**A survey of crystals of space group Cmm2 for a chosen minimum optical phonon frequency**

Out of 10 crystals of space group Cmm2, we look for a crystal whose minimum optical phonon frequency comes to 95.16 cm⁻¹, allowing 2.00 cm⁻¹. Its minimum optical phonon frequency is computed candidate by candidate with PET-OMat-S in UPET 0.3.1.

The table below lists, for each candidate, the bulk modulus obtained in earlier calculations.

| candidate | bulk modulus (GPa) |
|---|---|
| Fe7NiB4 | 231.1 |
| ZrFe3Mo3Sn6 | 119.7 |
| HfTiTa2O8 | 206.8 |
| ZrFe3Mo3Si6 | 172.3 |
| ZrFe3Mo3Ge6 | 158.0 |
| Si5Sn3 | 60.2 |
| Si5Sn2C | 81.1 |
| NbIrRu2O8 | 237.9 |
| Ta2NbWMo2 | 223.0 |
| Co5Ir3 | 165.6 |

For crystals of space group Cmm2, earlier results suggest that the bulk modulus and the minimum optical phonon frequency tend to rise together: a higher bulk modulus mostly comes with a higher minimum optical phonon frequency. This guides the choice of candidates.

Taking Co5Ir3 first, we obtain 84.90 cm⁻¹. That result is too low, so a crystal with a higher bulk modulus comes next: ZrFe3Mo3Si6, whose bulk modulus is 172.3 GPa. It gives 94.43 cm⁻¹. With that, the search is over, since this crystal matches the target within the tolerance after two runs.